At which biaxial strain in the (001) plane does the in-plane stress of Fe3Co3Pt2 (P-4m2) come to 0.965 GPa, within 0.200 GPa? Runs with PET-OMat-S in UPET were made to find out. Only the settings -1, -0.5, +0.5 and +1 % were available for the runs.

At +1 %, the first run gave 1.981 GPa. The next setting, −0.5 %, was chosen on the side indicated by the fact that more stretching needs more tensile stress, as the value so far was too high. It gave −1.151 GPa. From the last two runs, a linear estimate pointed to about +0.51 %. At +0.5 %, the nearest setting available, the result was 1.042 GPa. That met the target of 0.965 GPa within the tolerance, so the search stopped.